### Finding the biaxial strain in its plane that gives NbVS4 (single layer) a target work function

We want the work function of NbVS4 (single layer) to come to 6.29 eV, give or take 0.01 eV, and we look for the biaxial strain in its plane that does this. Each run is an LDA calculation in Quantum ESPRESSO 7.5. Keep in mind that runs are possible only at 0, +1, +2 and +4 %.

We begin with 0 %, which gives 6.24 eV. With the first run at one end of the range giving too low a value, the search can only continue toward the other end. The next step is +1 %, which yields 6.29 eV. Since this lies within the tolerance, we stop here.